At what strain along [001] under uniaxial stress does Cu4AuPd3 (Pmm2) reach a volume per atom of 13.24 Å³, within 0.01 Å³? I addressed this with a series of PBEsol calculations in VASP. Calculations can be carried out only at the following settings: -3, -2, -1 and 0 %.

I started the search at 0 %, which gave 13.37 Å³.

Given that stretching a crystal usually gives it more volume, and that the value so far was too high, the appropriate next setting was -1 %. At this setting I found 13.33 Å³.

From a linear estimate through the last two points, the target should lie at roughly -3.3 %. I chose -3 % as the nearest available setting, which gave 13.24 Å³.

The value at -3 %, 13.24 Å³, satisfies the target. This required three runs altogether.